## On finding a specified maximum zone-centre phonon frequency without LO shift among crystals of space group Imm2 that contain carbon

The target is a maximum zone-centre phonon frequency without LO shift of 494.90 cm⁻¹, with a tolerance of 7.00 cm⁻¹, and the candidates are 11 crystals of space group Imm2 that contain carbon. Their maximum zone-centre phonon frequency without LO shift is calculated individually with PET-OMat-S in UPET.

Known values of the mean atomic mass for the candidates are as follows.

| candidate | mean atomic mass (u) |
|---|---|
| HfSi2Ge2C | 65 |
| Ta2Nb2VC5 | 66 |
| ZrHf2CN2 | 81 |
| Ta2SeC | 113 |
| Ta5CrC3N3 | 86 |
| GePb5C4 | 116 |
| Hf2VCN2 | 75 |
| Ti2Mo2CN | 52 |
| TaNbVC3 | 60 |
| ZrV2CN2 | 39 |
| HfTaNbC3 | 81 |

For crystals of space group Imm2 that contain carbon, previous calculations indicate that the maximum zone-centre phonon frequency without LO shift is mostly lower where the mean atomic mass is higher. The candidates are selected on this basis.

1. The first calculation, for Ta2SeC, yields a maximum zone-centre phonon frequency without LO shift of 533.17 cm⁻¹.
2. Being above the target, the result points to a crystal with a higher mean atomic mass. For GePb5C4, with 116 u, the calculation gives 493.72 cm⁻¹.

Since this crystal matches the target of 494.90 cm⁻¹, the search concludes with it.